## Searching crystals of four elements for a wanted Grüneisen parameter

The question is which of 10 crystals of four elements has a Grüneisen parameter of 1.75, within 0.05. The Grüneisen parameter is calculated for one candidate at a time with PET-OMAD-S in UPET. Earlier calculations provide the formation energy for all candidates, listed here.

```
candidate	formation energy (eV/atom)
CaGeBH (P3m1)	-0.3845
Al4SbAs2P (P-42m)	-0.3540
AlGa2SbP2 (I-4m2)	-0.3147
CdHgSeS (P3m1)	-0.3794
GaIn3As3P (R3m)	-0.1942
AlGa2SbAs2 (I-4m2)	-0.2655
Sr3CaBr2N2 (Pm)	-1.4538
Na4MgZn3As4 (I-42m)	-0.4572
HfTi2CN2 (I4/mmm)	-1.5991
Sc6In2CN (Fm-3m)	-1.0036
```

Among crystals of four elements, the formation energy and the Grüneisen parameter have mostly moved in opposite directions in earlier results: where the formation energy is higher, the Grüneisen parameter is usually smaller. The search uses this as a guide. First candidate: AlGa2SbP2, with a Grüneisen parameter of 0.39. That is too low, so the next candidate should have a lower formation energy: HfTi2CN2, with -1.5991 eV/atom. It gives 1.77. The search is complete after two runs, since this crystal is the one that was looked for.